This section determines the biaxial strain in the (110) plane at which Cu2HgGeS4 (I-42m) attains a volume per atom of 19.888 Å³, within 0.020 Å³, using r2SCAN calculations carried out in the unnamed plane-wave code. Calculations are available at -1, -0.5, 0, +0.5 and +1 % and at no other settings.

The first run, at +0.5 %, gives 20.012 Å³. It is known that stretching a crystal usually gives it more volume. Given a value that is too high, the search turns to 0 %, where the result is 19.892 Å³. This lies within the tolerance of the target, and the search ends after two runs.